Here the question was which of 9 crystals of space group P3m1 that contain bismuth reaches a minimum optical phonon frequency of 21.2 cm⁻¹, to within 3.0 cm⁻¹. The candidates were done one after another with PET-OMat-S in UPET.

From earlier calculations, the bulk modulus of each candidate is already known:

```json
[
  {"candidate": "AuSnBi", "bulk modulus (GPa)": 42},
  {"candidate": "GaIn2BBi4", "bulk modulus (GPa)": 36},
  {"candidate": "In2Ni2Bi", "bulk modulus (GPa)": 71},
  {"candidate": "NiCuSnBi", "bulk modulus (GPa)": 83},
  {"candidate": "MnCrBiP", "bulk modulus (GPa)": 63},
  {"candidate": "CuAuBiSb", "bulk modulus (GPa)": 74},
  {"candidate": "CdGeBiN", "bulk modulus (GPa)": 47},
  {"candidate": "Al2BiP", "bulk modulus (GPa)": 52},
  {"candidate": "Al2InBi3", "bulk modulus (GPa)": 35}
]
```

Among crystals of space group P3m1 that contain bismuth, a higher bulk modulus has mostly gone with a higher minimum optical phonon frequency in earlier results. I used that to guide the choice.

Starting with CdGeBiN, the calculated minimum optical phonon frequency is 53.1 cm⁻¹.

The value is too high. Going to a lower bulk modulus leads to Al2InBi3 at 35 GPa, which gives 21.5 cm⁻¹.

This is close enough to the target of 21.2 cm⁻¹, so the search ends here, after two runs.